The aim is to find the biaxial strain in the (001) plane at which In2Au (antifluorite) has a volume per atom of 22.910 Å³, to within 0.030 Å³. Calculations use PBEsol in the unnamed plane-wave code. The available runs cover -3, -2, -1 and 0 % and no other settings.

A first run at 0 % yields 23.244 Å³.

The value so far is too high. Since stretching a crystal usually gives it more volume, the next run moves to −2 %. It gives 22.905 Å³. With this, the target is met and the search is complete.